Here we search 10 crystals that contain gallium for a formation energy of -2.143 eV/atom. The tolerance is 0.010 eV/atom. We calculate one candidate after the other with LDA in VASP.

First, the volume per atom of every candidate. Earlier calculations give these values:

```
candidate   structure  volume per atom (Å³)
Ga5AsN4           R3m                 12.83
Ga5CdP4           R3m                 20.76
Ga2BP3             Cc                 16.43
GaGeSbS4        I-4m2                 19.90
Ga3InO6            R3                 10.14
GaTlS2          P-6m2                 23.32
TaGa3          I4/mmm                 15.00
Ga3AsP2          Imm2                 20.40
GaAlSb2          P3m1                 28.30
AlGaIn4As6         Cm                 25.66
```

Earlier results for crystals that contain gallium link the two properties: a larger volume per atom mostly comes with a higher formation energy. This holds for crystals that contain gallium, and we use it to guide the choice.

The first candidate is Ga2BP3. Its formation energy comes out as -0.326 eV/atom. That is too high. So next we pick a crystal with a smaller volume per atom: Ga3InO6, at 10.14 Å³. It gives -2.146 eV/atom. This is the crystal we were looking for.